## Searching crystals of space group P2/m for a target Young's modulus

Aim of this experiment: find, among 9 crystals of space group P2/m, one with a Young's modulus of 128 GPa (tolerance 5 GPa). Method: PET-OMAD-S in UPET 0.3.1, one candidate after the other. Previous calculations provide the volume per atom of all candidates, and we summarise them in the table that follows.

```
candidate     volume per atom (Å³)
Ti4Sb2AsP                     18.3
TaNbN2                        10.5
Ge8Se5S3                      20.6
Li2ScTaS4                     16.3
Li2ScTaTe4                    23.1
Si5Pb                         22.6
Li2ScTaSe4                    18.7
MgSnPb4Se4S2                  25.8
NaScZn4N4                     11.2
```

Earlier results for crystals of space group P2/m show that those with a larger volume per atom mostly have a lower Young's modulus. This guides the choice of the next candidate. We begin with TaNbN2. Result: 337 GPa. The value exceeds the target. A candidate with a larger volume per atom is Li2ScTaTe4 (23.1 Å³), and its result is 69 GPa. A straight line through the last two results puts the target at a volume per atom of about 20.3 Å³. Of the remaining candidates, Ge8Se5S3 (20.6 Å³) comes nearest. It gives 86 GPa. Since we are below the target, we move to a smaller volume per atom. Ti4Sb2AsP, at 18.3 Å³, gives 130 GPa. The search is complete: this is the crystal we were after, found after four runs.